# Searching over the share of Cd replaced by Ga for a wanted maximum gap near the Fermi level of CdCN2 (R-3m)

At which share of Cd replaced by Ga does the maximum gap near the Fermi level of CdCN2 (R-3m) reach 1.7 eV? We allow a tolerance of 0.1 eV and find the answer with vdW-DF2 calculations in SIESTA. The crystal structures used here were relaxed beforehand with a different method, r2SCAN. It helps to know from the start that runs are possible only at 0, 6.25, 12.5 and 25 % and at no setting in between.

Our first calculation is at 6.25 %, and the result is 2.0 eV. So far the value is too high. To learn which way to move, we need a second point, and we take it at 25 %. The result is 0.6 eV. A linear estimate from the last two runs puts the target at about 10.3 %. The nearest setting we can use is 12.5 %, which gives 1.7 eV. This is within the tolerance, so we stop. In total the search needed three runs.